A target in-plane stress of 4.255 GPa, with a tolerance of 0.400 GPa, is set for Ba2TiSnO6 (P4/mmm). The required biaxial strain in the (001) plane is located by calculations with PBE in VASP. Only the settings -1.5, -0.75, +0.75 and +1.5 % are available for runs.

A value of −2.280 GPa results from the initial run at −0.75 %. The value obtained so far is too low. Since more stretching needs more tensile stress, +0.75 % was run next, and 2.111 GPa was obtained. A straight-line estimate through the last two points gives about +1.48 %. The nearest available setting is +1.5 %, and it yields 4.057 GPa. The target of 4.255 GPa is thereby met within the tolerance. No further runs are needed.

All runs are reported below in the sequence in which they were performed.

| strain (%) | in-plane stress (GPa) |
|---|---|
| −0.75 | −2.280 |
| 0.75 | 2.111 |
| 1.5 | 4.057 |